We looked for a crystal among 11 single layers whose work function is 5.278 eV, within 0.090 eV, calculating one candidate at a time using PBE+D3(BJ) in the unnamed plane-wave code.

Previous calculations already provide the mean nearest-neighbour distance for all candidates. They are collected in the table.

| candidate | mean nearest-neighbour distance (Å) |
|---|---|
| FeCoO4 | 1.871 |
| NbSeS | 2.513 |
| Hf4Te6SeS | 2.738 |
| NbO2 | 2.078 |
| NbWSe4 | 2.551 |
| TaSn2SeS5 | 2.495 |
| Zr4Te6SeS | 2.752 |
| NbSbS4 | 2.496 |
| Ti4Te6SeS | 2.610 |
| ReMoS4 | 2.389 |
| In2Te3 | 2.930 |

Within single layers, the mean nearest-neighbour distance and the work function have mostly moved in opposite directions in earlier results: a larger mean nearest-neighbour distance, a smaller work function. That helps decide where to look. First in line is NbSbS4. Its work function is 5.589 eV. That is too high, so a crystal with a larger mean nearest-neighbour distance comes next: Ti4Te6SeS, with a mean nearest-neighbour distance of 2.610 Å. It gives 4.846 eV. The last two results, joined by a straight line, suggest a mean nearest-neighbour distance of about 2.544 Å. The nearest candidate still available is NbWSe4 at 2.551 Å. It gives 5.321 eV. The search is finished: this is the crystal that was sought, found after three runs.